Among 13 crystals of two elements, a crystal with a minimum direct gap of 2.308 eV (tolerance 0.300 eV) is sought. Each candidate is calculated separately with HSE06 in the unnamed plane-wave code. Prior to these calculations, all structures were relaxed with r2SCAN.

The following table gives the mean atomic mass of every candidate, which is available in advance.

| candidate | structure | mean atomic mass (u) |
|---|---|---|
| Cu2O | Cmcm | 47.70 |
| Cu2O | P4_32_12 | 47.70 |
| CaF2 | Pnma | 26.02 |
| HgS | R3m | 116.33 |
| CdS | R3m | 72.23 |
| GeC | P6_3mc | 42.32 |
| SiO2 | P4_12_12 | 20.03 |
| InN | wurtzite | 64.41 |
| GeO2 | P4_12_12 | 34.88 |
| TiO2 | rutile | 26.62 |
| InAs | wurtzite | 94.87 |
| Ga2O3 | C2/m | 37.49 |
| CaF2 | rutile | 26.02 |

In earlier results for crystals of two elements, crystals with a higher mean atomic mass mostly had a smaller minimum direct gap, and this is used to direct the search.

For CaF2 (rutile), the first crystal calculated, the minimum direct gap comes out as 8.977 eV. To lower the result, InAs is chosen, whose mean atomic mass is higher (94.87 u). Its value is 0.386 eV. The two most recent results, on a straight line, reach the target at a mean atomic mass of approximately 79.47 u. Calculated next: CdS (72.23 u), with 2.179 eV. This crystal is the one sought, and the search ends.